### Selection by band gap within crystals of three elements

A search was undertaken among 11 crystals of three elements for a band gap of 4.48 eV, within 0.10 eV. Candidates are treated individually, with PBE+D3(BJ) in SIESTA. The structures used here were relaxed beforehand with PBE.

The known values of mean atomic mass for the candidates are collected in the table below.

```
candidate  structure  mean atomic mass (u)
MgGeN2          P3m1                  31.2
GaInS3            Cm                  56.1
Si2GeO6           C2                  25.0
Al2Ga3As5        R3m                  63.8
Mg5Se2S3         R3m                  37.6
CuAgS           Cmcm                  67.8
Sr4Bi2O       I4/mmm                 112.1
InCuSe2        I-42d                  84.1
Sb4Te5Se          Cm                 120.4
Ga5Sb2As3         Cm                  81.7
MgZnSe2       P6_3mc                  61.9
```

For crystals of three elements, a higher mean atomic mass has mostly been accompanied by a smaller band gap in earlier results. This relation is used to direct the search.

1. The first candidate is CuAgS, whose band gap comes out as 0.33 eV.
2. As the value is too low, the search moved to a lower mean atomic mass, taking Si2GeO6 (25.0 u). The outcome was 4.47 eV.

The result matches the target of 4.48 eV, so this is the crystal that was looked for.